We searched for the biaxial strain in the (001) plane at which GeSnO4 (P2_1/c) had a minimum direct gap of 0.76 eV, allowing a deviation of 0.01 eV. All runs used PBE in VASP. We could only run calculations at -0.5, 0, +0.5 and +1 %, so we limited the search to these settings.

The first run, at 0 %, gave 0.73 eV.

Too low. One run did not tell us the direction, so we made a second one at +1 % and got 0.66 eV.

A linear estimate from the last two runs put the target near −0.43 %. We used −0.5 %, the closest setting we could take, and obtained 0.78 eV.

The search ended without a setting that worked. The target of 0.76 eV lay between the results for −0.5 % and 0 %, which were neighbours among the available settings, but neither result was within the tolerance. The closer one was −0.5 %, with 0.78 eV. A straight line between the two results reached the target at about −0.30 %.